Finding the biaxial strain in the (110) plane that gives Rb3Ca2Cl7 (I4/mmm) its wanted volume per atom

Which biaxial strain in the (110) plane gives Rb3Ca2Cl7 (I4/mmm) a volume per atom of 32.34 Å³, within 0.08 Å³, is the question here, and calculations with PET-MAD-S 1.6 in UPET 0.3.1 settle it. We restrict the runs to -2, -1, 0, +1 and +2 %, and no intermediate settings are computed.

We begin at −1 % and obtain 31.95 Å³. The value so far is too low. Since stretching a crystal usually gives it more volume, the search moves to 0 %, which gives 32.34 Å³. This meets the target of 32.34 Å³ within the tolerance, so no further runs are needed.